### Picking a crystal by volume per atom from crystals of two elements

Question: which of the 11 crystals of two elements has a volume per atom of 26.021 Å³, within 0.800 Å³? I calculate the volume per atom with SevenNet-0+D3(BJ) in SevenNet 0.13.0, one candidate at a time. The mean atomic mass of each candidate, known before the search:

| candidate | structure | mean atomic mass (u) |
|---|---|---|
| HgS | P6_3mc | 116.3 |
| HgO | zinc blende | 108.3 |
| LiI | zinc blende | 66.9 |
| ZnO | R3m | 40.7 |
| HfO2 | P2_1/c | 70.2 |
| SnO2 | P6_222 | 50.2 |
| BiI3 | R-3 | 147.4 |
| HfTe5 | Cmcm | 136.1 |
| RbGa3 | I-4m2 | 73.7 |
| CdP2 | P2_1/c | 58.1 |
| HgBr | I4/mmm | 140.2 |

In earlier results for crystals of two elements, mean atomic masses and volumes per atom mostly rise together, a higher mean atomic mass with a larger volume per atom. That guides which candidate I try.

Run 1 is RbGa3, giving 24.841 Å³.

That is below the target. I move to a higher mean atomic mass and take HgS (116.3 u), which gives 26.048 Å³.

This crystal meets the target of 26.021 Å³, and the search is over.